The question considered is which strain along [0001] under uniaxial stress brings the band gap of ZnS (P3m1) to 2.185 eV, with a tolerance of 0.004 eV. It is answered by PBE calculations in GPAW. All calculations start from structures previously relaxed with PBEsol. Results exist for the settings -3.6, -2.4, -1.2 and 0 % only. Intermediate settings were not computed.

The run at 0 %, the first of the series, gives 2.232 eV.

The search began at the end of the range of settings. That result exceeded the target, which leaves settings in only one direction. Accordingly, -1.2 % followed, with a result of 2.219 eV.

On a straight line through the last two results, the target lies at approximately -4.3 %. At -3.6 %, the closest available setting, the value is 2.148 eV.

A linear estimate from the last two results places the target near -2.3 %. The closest setting, -2.4 %, gives 2.183 eV.

This is within the tolerance, and the search ends here.